This section looks for the biaxial strain in the (100) plane at which the density of HfTi2NbN4 (P4mm) is 8.288 g/cm³, within 0.020 g/cm³. All runs use PET-MAD-S 1.6 in UPET. Calculations can be carried out only at the following settings: -1.5, -0.75, 0, +0.75 and +1.5 %.

At -0.75 %, the first run gives 8.447 g/cm³. So far the result is too high, and stretching a crystal usually lowers its density. This points to 0 % as the next setting, which yields 8.373 g/cm³.

Next, a linear estimate through the last two runs gives about +0.86 %, so the run is made at +0.75 %, the nearest available. It gives 8.295 g/cm³. This meets the target of 8.288 g/cm³ within the tolerance, and no further runs are needed after three runs.

All runs described above are listed below in the order in which they were made.

```
strain (%),density (g/cm³)
-0.75,8.447
0,8.373
0.75,8.295
```